Which biaxial strain in the (111) plane gives Li2S (antifluorite) a Young's modulus of 77.82 GPa, within 0.60 GPa? We find out by calculation with PBEsol in Quantum ESPRESSO. Only the settings -2.4, -1.2, 0, +1.2 and +2.4 % are open to us.

First run: at 0 %, the result is 79.66 GPa. Too high so far. We cannot yet tell which way to move. The second run, at +1.2 %, yields 76.49 GPa. The target of 77.82 GPa is bracketed by 0 % and +1.2 %. There is no setting between these two. Neither result is within the tolerance. We report +1.2 % as closest, with 76.49 GPa. A straight line between the two results hits the target at roughly +0.7 %.